For 10 crystals of space group P4/mmm, r2SCAN calculations in VASP determine the bulk modulus one crystal at a time until one matches 104.26 GPa within 9.00 GPa. The following table lists the mean nearest-neighbour distance for each candidate, taken from earlier calculations.

```
candidate  mean nearest-neighbour distance (Å)
HfNbC2                                    2.28
CdHgS2                                    2.75
AuPt                                      2.83
Sn3PbSeS3                                 2.95
NiPt2Sn                                   2.78
Sr2InSbO6                                 2.15
TiIn                                      2.98
CaSn2Pb                                   3.40
Al3Cu                                     2.64
NiRu                                      2.57
```

In earlier results, crystals of space group P4/mmm whose mean nearest-neighbour distance is larger mostly show a bulk modulus that is lower. The choice of candidates relies on this.

The search begins with AuPt, which gives 207.04 GPa.

Since the value is too high, we move to a larger mean nearest-neighbour distance and calculate CaSn2Pb (3.40 Å), which yields 46.12 GPa.

The result falls short of the target. We pick TiIn, with a smaller mean nearest-neighbour distance of 2.98 Å, and obtain 106.11 GPa.

With this result inside the tolerance, the search is complete.